The aim is to locate the pressure for which the lattice parameter b of H5SeC9ClO (P-1) comes to 8.5015 Å within 0.0200 Å, using rVV10 in the unnamed code. Keep in mind that the available settings are limited to 0, 1, 2 and 4 GPa.

A first calculation at 0 GPa comes out at 8.8067 Å. At this point the result is too high. We know that pressure usually shortens the lattice parameters, so the search moves to 1 GPa, and that run gives 8.6649 Å. Following a linear estimate based on the last two runs, the target lies near 2.2 GPa. The nearest available choice, 2 GPa, gives 8.5794 Å. Continuing in the same direction to 4 GPa, since the previous step did not go far enough, gives 8.4554 Å. The search ends without a match. Between 2 GPa and 4 GPa, two adjacent settings, the result passes through 8.5015 Å, but neither falls within the tolerance. The nearer of the two is 4 GPa, giving 8.4554 Å, and a linear estimate places the target near 3.3 GPa.